Search of crystals that contain selenium for a crystal of given minimum direct gap

This brief looks among 14 crystals that contain selenium for one with a minimum direct gap of 0.417 eV, with a tolerance of 0.090 eV. Runs use WC in SIESTA 5.4.2, one candidate at a time. Before these calculations, all structures were relaxed with PBE.

The mean atomic mass is already known for each candidate, as listed below.

```
candidate    structure  mean atomic mass (u)
Na2Nb2Se3O3         R3                    52
Zn2CdSeS2         P3m1                    64
Y2ZnSe4         spinel                    80
MgCd2Te2Se        P3m1                    97
K3GaSe3         P2_1/c                    61
Zn5Te3Se2          R3m                    87
Mg2InAgSe4          Cm                    73
Ga2SeS          Pmn2_1                    63
PbSe         rock salt                   143
HfSeO5            Pnma                    48
SiSe2            I-42d                    62
Pb3SeS2           C2/m                   127
PdSeS           Pca2_1                    72
BaPbSeS            R3m                   114
```

Among crystals that contain selenium, a higher mean atomic mass has mostly gone with a smaller minimum direct gap in earlier results. This guides which candidate I try next.

My first run is for K3GaSe3. The minimum direct gap is 2.187 eV. The result is above the target. Next is Pb3SeS2, whose mean atomic mass is higher at 127 u. It gives 0.404 eV. That puts it within the tolerance of the target, so this is the crystal sought, found after two runs.